Among 12 films that contain oxygen, a crystal with an ionisation energy of 8.67 eV within 0.10 eV is sought. The ionisation energy is calculated for one candidate at a time, with RPBE in SIESTA 5.4.2.

Values of band gap from earlier calculations are available for all candidates. They are given below.

```json
[
  {"candidate": "GeO2(0001)", "crystal structure": "P3_221", "film": "7.7 Å", "band gap (eV)": 2.31},
  {"candidate": "ZnP2O6(001)", "crystal structure": "C2/c", "film": "7.1 Å", "band gap (eV)": 1.95},
  {"candidate": "SnO2(001)", "crystal structure": "–", "film": "8 Å, Sn at the surface", "band gap (eV)": 0.37},
  {"candidate": "ZrSiO4(110)", "crystal structure": "I4_1/amd", "film": "9.4 Å", "band gap (eV)": 4.03},
  {"candidate": "Zr3Hf3Se4O8(001)", "crystal structure": "–", "film": "8 Å, Se at the surface", "band gap (eV)": 1.56},
  {"candidate": "In2O3(10-11)", "crystal structure": "R-3c", "film": "4.6 Å", "band gap (eV)": 1.02},
  {"candidate": "SiO2(100)", "crystal structure": "rutile", "film": "6.3 Å", "band gap (eV)": 4.38},
  {"candidate": "Zr3Hf3S4O8(001)", "crystal structure": "–", "film": "8 Å, S at the surface", "band gap (eV)": 2.09},
  {"candidate": "ZrHfO4(001)", "crystal structure": "–", "film": "8 Å, O at the surface", "band gap (eV)": 3.35},
  {"candidate": "SiGeO4(110)", "crystal structure": "I4_1md", "film": "4.3 Å", "band gap (eV)": 2.76},
  {"candidate": "TiO2(100)", "crystal structure": "P4_2/mnm", "film": "6.9 Å", "band gap (eV)": 1.97},
  {"candidate": "Ta2O5(010)", "crystal structure": "Cmmm", "film": "6.6 Å", "band gap (eV)": 1.82}
]
```

The choice is guided by earlier results for films that contain oxygen, in which a larger band gap mostly came with a higher ionisation energy.

1. The first candidate is Zr3Hf3Se4O8(001), with a calculated ionisation energy of 6.30 eV.
2. With the result too low, ZrSiO4(110) is calculated next, as its band gap of 4.03 eV is larger. The value obtained is 7.52 eV.
3. As the last value lies below the target, SiO2(100), with a larger band gap of 4.38 eV, follows. It yields 8.61 eV.

This is the crystal that was looked for. The search is concluded after three runs.